# Crystals of space group P6_3mc: a search by minimum direct gap

I look among 8 crystals of space group P6_3mc for one with a minimum direct gap of 3.54 eV, within 0.10 eV. Each candidate is calculated separately with r2SCAN+D3(BJ) in GPAW. For the structures themselves I relied on a prior relaxation with PBE+D3(BJ).

The following table gives the known mean atomic mass of every candidate.

| candidate | mean atomic mass (u) |
|---|---|
| SnSe2 | 92.2 |
| SnS2 | 60.9 |
| SiC | 20.0 |
| SnSeS | 76.6 |
| BiTeCl | 124.0 |
| GaS | 50.9 |
| Zn2In2S5 | 57.9 |
| GeC | 42.3 |

Earlier results for crystals of space group P6_3mc show that those with a higher mean atomic mass mostly have a smaller minimum direct gap. I use this to choose the next candidate.

1. My first calculation is for SnSeS, which gives 1.21 eV.
2. Since the value is too low, I move to SiC, whose mean atomic mass is lower at 20.0 u. The result is 3.58 eV.

With this result I have found the crystal I was looking for.